The search covers 10 crystals of space group P3m1 for an effective electron mass of 0.122 mₑ, within 0.020 mₑ. Each candidate is run separately with r2SCAN in the unnamed plane-wave code. Relaxation of the structures was done earlier with rVV10, not with the method used here.

Each candidate's minimum direct gap, taken from earlier calculations:

```
candidate    minimum direct gap (eV)
GeBiSb3S7                      0.628
Mo2SeS3                        1.216
GeBiSb3Te7                     0.386
ScGe2SbTe5                     0.400
In3GeSbS7                      1.010
W2SeS3                         1.359
Ga4TeSeS2                      0.692
Ge2BiSbTe5                     0.545
ScGeSnSbSe5                    0.812
Sc3GeSbS7                      1.331
```

Since a larger minimum direct gap has mostly meant a larger effective electron mass for crystals of space group P3m1 in earlier results, the next candidate is picked by its minimum direct gap.

W2SeS3 comes first. Its effective electron mass is 0.453 mₑ. To come down, the next choice is In3GeSbS7, whose minimum direct gap of 1.010 eV is smaller. It gives 0.483 mₑ. Moving away from the target, In3GeSbS7 shows that minimum direct gap is not the only factor. The search goes on. To come down, the next choice is Ga4TeSeS2, whose minimum direct gap of 0.692 eV is smaller. It gives 0.151 mₑ. Linear estimate: a minimum direct gap of about 0.664 eV. Nearest remaining candidate GeBiSb3S7 (0.628 eV), result 0.229 mₑ. GeBiSb3S7 breaks the rule of thumb and moves away from the target. Since minimum direct gap is not all that counts, the search goes on. To come down, the next choice is Ge2BiSbTe5, whose minimum direct gap of 0.545 eV is smaller. It gives 0.122 mₑ. This crystal fits the target, so the search stops here.